Which of 16 crystals of space group C2/m has a formation energy of -1.85 eV/atom, within 0.10 eV/atom? The formation energy is calculated with PBEsol in Quantum ESPRESSO 7.5 for one candidate at a time. The following table gives the known mean atomic mass of each candidate.

```
candidate	mean atomic mass (u)
Ta6WC7	96.7
LiIn2CuF8	37.7
Cu3Ru	72.9
CrMo5N6	51.3
Mg3Zn2S5	36.4
Ta2WMo2	147.5
In2BiSbS4	86.1
V3Ni8Mo	59.9
CdPb3Te4	155.6
Ta6MnCoC8	81.0
Na2VMoO4	32.1
HfMo4N5	63.2
Ru3Mo5	97.9
Sr2ZrSnO6	48.1
YTlTeS	113.2
Rb2TeSe4	87.8
```

The choice is guided by earlier results for crystals of space group C2/m: in these, a higher mean atomic mass mostly comes with a higher formation energy. First comes Mg3Zn2S5, with a formation energy of -1.11 eV/atom. Since the result is too high, the next candidate has a lower mean atomic mass. This is Na2VMoO4, at 32.1 u, and it gives -1.90 eV/atom. Since this is within the tolerance of the target value, this crystal is the one that was looked for, found after two runs.